One at a time, candidates from 9 crystals that contain carbon are calculated with r2SCAN in GPAW, until one shows a density of 4.3 g/cm³ within 0.4 g/cm³.

For each candidate, the mean atomic mass is already known:

| candidate | structure | mean atomic mass (u) |
|---|---|---|
| Cr6C5 | C2/m | 34 |
| SrCaC2O6 | Pmc2_1 | 25 |
| HfVWC2 | R3m | 87 |
| TaVC2 | R-3m | 64 |
| Zr2Si3Sn2C3 | P3m1 | 54 |
| Ta3InC | Pm-3m | 134 |
| Lu2H2C | I-4m2 | 73 |
| HfTa3C4 | Pm-3m | 96 |
| Ga4C | P-43m | 58 |

Earlier results for crystals that contain carbon show that those with a higher mean atomic mass mostly have a higher density. This guides the choice of the next candidate.

1. The first candidate is HfVWC2, with a density of 12.0 g/cm³.
2. The result is above the target. The next candidate, SrCaC2O6, has a lower mean atomic mass of 25 u and gives 3.3 g/cm³.
3. Joining the last two results with a straight line points to a mean atomic mass of roughly 32 u. Of those left, Cr6C5, at 34 u, is nearest. It gives 6.1 g/cm³.

The search ended without a match. Judging by the results so far and the rule that guided the search, the wanted crystal should have a mean atomic mass between 25 u and 34 u, but none of the untried candidates falls in that range. The closest result was that of SrCaC2O6, at 3.3 g/cm³.